### Searching among crystals that contain potassium for a wanted elastic constant C12

The task is to pick, from 15 crystals that contain potassium, the one whose elastic constant C12 is 42 GPa within 3 GPa. We work through the candidates one by one, using PBE in VASP 6.6.1.

The table below lists the formation energy of each candidate, taken from earlier calculations.

\begin{tabular}{lrr}
\hline
candidate & structure & formation energy (eV/atom) \\
\hline
K2Sn2SbAs & P3m1 & -0.361 \\
K6IBrO2 & P4/mmm & -1.328 \\
K2PtC2 & P-3m1 & -0.156 \\
KCl & rock salt & -1.982 \\
KNaLi2Se2 & P4mm & -1.183 \\
KLaHf2O6 & P4/mmm & -3.308 \\
KPb2 & cubic Laves & -0.163 \\
CsKAu2 & P4/mmm & -0.302 \\
KNaTa2O6 & P4/mmm & -2.663 \\
K2Ca2SbAs & P4mm & -0.821 \\
KMnF3 & cubic perovskite & -2.579 \\
KI & CsCl type & -1.522 \\
KLaZr2O6 & P4/mmm & -3.214 \\
KLaTi2O6 & Fm-3m & -3.014 \\
K2LiAlF6 & Fm-3m & -3.208 \\
\hline
\end{tabular}

For crystals that contain potassium, earlier results suggest that a higher formation energy usually goes with a lower elastic constant C12. This helps us decide which candidate to try.

1. Our first calculation is for KCl, with a result of 6 GPa.
2. The result is below the target. Following the rule of thumb, we move to a lower formation energy and choose KLaHf2O6 (−3.308 eV/atom), which gives 69 GPa.
3. From a linear estimate through the last two points, the target lay near a formation energy of −2.740 eV/atom. The nearest candidate left was KNaTa2O6, with −2.663 eV/atom. Its result was 76 GPa.
4. The result for KNaTa2O6 moved away from the target, against the rule of thumb. So the formation energy is not all that counts, and we go on with the search. To bring the value down toward the target, we try KMnF3, with a higher formation energy of −2.579 eV/atom. The result is 40 GPa.

This crystal matches the target closely enough, and the search is complete.